We search 11 crystals that contain nickel for a maximum atomic spin moment of 1.6 μB, within 0.1 μB, running PBE in VASP on a single candidate at each step. Earlier calculations give the volume per atom of each candidate, as listed below.

```
candidate     structure  volume per atom (Å³)
LuNi2B           P6_222                 12.99
AlCo2Ni           P-6m2                 11.65
Mn4NiP             Pccm                 11.49
NiSnP2O8           C2/m                 11.62
MnCoNi5Pt          Pmmm                 11.84
NiCu2Pt            Cmmm                 12.81
Ba6Mg14NiCu8      Fm-3m                 23.78
Al2CoNi            Imm2                 11.90
Al6CoNi5           P2/m                 12.03
TiTa4Ni3         I4/mcm                 15.19
Ni2Bi3Sb           P2_1                 22.97
```

Among crystals that contain nickel, a larger volume per atom mostly goes with a smaller maximum atomic spin moment, according to earlier results. The search uses this to choose among the candidates.

We start with LuNi2B, which gives 0.0 μB. Too low, so we turn to Mn4NiP, whose volume per atom of 11.49 Å³ is smaller. It gives 2.4 μB. A linear estimate from the last two results points to a volume per atom near 11.99 Å³. The closest remaining candidate is Al6CoNi5, at 12.03 Å³, and it yields 0.3 μB. To bring the result up toward the target, we choose a smaller volume per atom: AlCo2Ni with 11.65 Å³, giving 1.4 μB. The result lies below the target. We move to a smaller volume per atom and take NiSnP2O8 (11.62 Å³), which yields 1.6 μB. The search therefore ends with this crystal as the one sought.